Runs with rigid-ion Morse in LAMMPS are used to locate the biaxial strain in the (100) plane at which the maximum zone-centre phonon frequency without LO shift of MgZnO2 (P-4m2) equals 613.9 cm⁻¹, within 1.0 cm⁻¹. Only the following settings are open for runs: -1.2, 0, +1.2 and +2.4 %.

Initial setting 0 %. Result: 607.0 cm⁻¹.

The value is below the target, and the direction is not yet known. Second run at +1.2 % gives 598.1 cm⁻¹.

A linear estimate gives about −0.9 %. Run at −1.2 %, nearest possible: 614.1 cm⁻¹.

The target was 613.9 cm⁻¹, and this result is within tolerance. Done.